For CdHgSeS (R3m), the aim is a volume per atom of 25.4 Å³, within 0.1 Å³. The biaxial strain in the (0001) plane is varied, and each setting is calculated with Stillinger-Weber in LAMMPS. Runs can be carried out at -3, -2, -1 and 0 %, and at no other setting.

At 0 %, the first calculation gives 26.4 Å³.

So far the value is too high. The relevant fact is that stretching a crystal usually gives it more volume. Accordingly, −2 % is tried next. Its result is 25.7 Å³.

The last two runs define a straight line that meets the target at roughly −2.9 %. The setting −3 % lies closest to this. It gives 25.4 Å³.

The run at −3 % meets the target with a value of 25.4 Å³. This required three runs in total.

For reference, the runs are listed below. The order follows the sequence of the calculations.

```
strain (%)  volume per atom (Å³)
0                           26.4
−2                          25.7
−3                          25.4
```